Goal: among 8 crystals of three elements, one with an effective electron mass of 0.094 mₑ, within 0.020 mₑ. The effective electron mass is calculated per candidate with PBE in GPAW 26.7.0. Structure relaxation was done separately, with PBE+D3(BJ), before these runs.

Previous calculations provide the minimum direct gap of each candidate. The table lists them.

| candidate | structure | minimum direct gap (eV) |
|---|---|---|
| PtSnS4 | P-3m1 | 1.282 |
| Al4Se3S | P3m1 | 2.225 |
| Sn3Se4S2 | C2/m | 0.840 |
| In4Se3S | P3m1 | 0.447 |
| Al2PN | P-6m2 | 0.622 |
| Ga4Se3S | P3m1 | 0.992 |
| Mo2TeSe3 | P3m1 | 1.079 |
| GaInSe2 | R3m | 0.343 |

For crystals of three elements, earlier results link a larger minimum direct gap to a larger effective electron mass in most cases. The choice of candidates follows this rule.

1. The search begins with Mo2TeSe3, which gives 0.523 mₑ.
2. We need a lower value and therefore a smaller minimum direct gap. The next candidate, GaInSe2 (0.343 eV), yields 0.075 mₑ.

This is the crystal the search was looking for.